The question was which of 9 crystals of space group P-42m had a maximum zone-centre phonon frequency without LO shift of 466.64 cm⁻¹, within 20.00 cm⁻¹. The maximum zone-centre phonon frequency without LO shift was calculated with GFN1-xTB in tblite, one candidate at a time.

For each candidate, the mean nearest-neighbour distance was available from previous calculations, as the table shows.

| candidate | mean nearest-neighbour distance (Å) |
|---|---|
| Ga4SbAsP2 | 2.4859 |
| ScIn6BN8 | 1.9374 |
| In4SbAs2P | 2.6311 |
| Al4SbAsP2 | 2.4056 |
| Si6SnC | 2.2060 |
| Al4As2PN | 2.1892 |
| In4SbAsP2 | 2.6232 |
| GeSnC14 | 1.6563 |
| Ga2InSbN4 | 2.0398 |

Among crystals of space group P-42m, a larger mean nearest-neighbour distance had mostly gone with a lower maximum zone-centre phonon frequency without LO shift in earlier results. The choice of candidates followed this trend. Starting with Al4SbAsP2, the calculation gave 391.98 cm⁻¹. Since the result was too low, the search moved to Si6SnC, a crystal with a smaller mean nearest-neighbour distance of 2.2060 Å. Its value was 474.22 cm⁻¹. This crystal was therefore the one sought, and the search ended after two runs.